At which strain along [11-20] under uniaxial stress does the volume per atom of AlP (wurtzite) reach 21.18 Å³, within 0.01 Å³? We answer this with PET-OMat-S calculations in UPET 0.3.1. We can run the calculations only at 0, +1, +2 and +3 %.

The first run, at 0 %, gives 20.89 Å³. So far the result is too low. We know that stretching a crystal usually gives it more volume, so the next run uses +1 % and gives 20.99 Å³.

A straight line through the last two points meets the target at roughly +2.9 %. At +3 %, the nearest setting, we get 21.18 Å³. This meets the target of 21.18 Å³ within the tolerance, which ends the search after three runs.